The question addressed here is the strain along [0001] under uniaxial stress needed for the density of LiNbO3 (R3c) to reach 4.761 g/cm³ within 0.004 g/cm³. It is answered by PET-MAD-S 1.6+D3(BJ) calculations run in UPET. Calculations are available only at -1.2, 0, +1.2 and +2.4 %.

The initial run is made at +1.2 % and gives 4.707 g/cm³. So far the value is too low. It is known that stretching a crystal usually lowers its density. The next run accordingly used -1.2 % and obtained 4.762 g/cm³. With this result inside the tolerance, the search is complete.